### Effect of biaxial strain in the (001) plane on the strain normal to the plane of AlP (zinc blende), with a target value in view

Using PBE+D3(BJ) in CP2K, I look for the biaxial strain in the (001) plane at which AlP (zinc blende) reaches a strain normal to the plane of 0.788 %, within 0.200 %. I can run calculations only at the following settings: -1.6, -0.8, +0.8 and +1.6 %.

The first run, at +0.8 %, gives -0.829 %.

My current result is too low, and a crystal that is stretched in a plane usually gets thinner across it. I therefore chose -1.6 % and obtained 1.585 %.

A linear estimate from the two latest runs gives about -0.81 %. The closest setting I can use is -0.8 %. It gives 0.796 %.

It matches the target of 0.788 % within the tolerance. Search complete.

I summarise all of these runs in the following table, in the order made.

```
strain (%)	normal strain (%)
0.8	-0.829
-1.6	1.585
-0.8	0.796
```